Problem: at which strain along [001] under uniaxial stress does the mean nearest-neighbour distance of Zn2SeS (P-4m2) reach 2.3990 Å, within 0.0004 Å? Calculations with PBE in VASP answer this. Runs can be done only at -1.2, 0, +1.2 and +2.4 %.

The first run, at 0 %, gives 2.4002 Å.

Here the value is too high. It is known that stretching a crystal usually moves its atoms apart, so −1.2 % is chosen next. The run gives 2.3980 Å. Conclusion: no setting meets the target. −1.2 % and 0 % are neighbours, and the target of 2.3990 Å falls between their results without either coming within the tolerance. Closest is −1.2 % at 2.3980 Å, and linear interpolation puts the target near −0.7 %.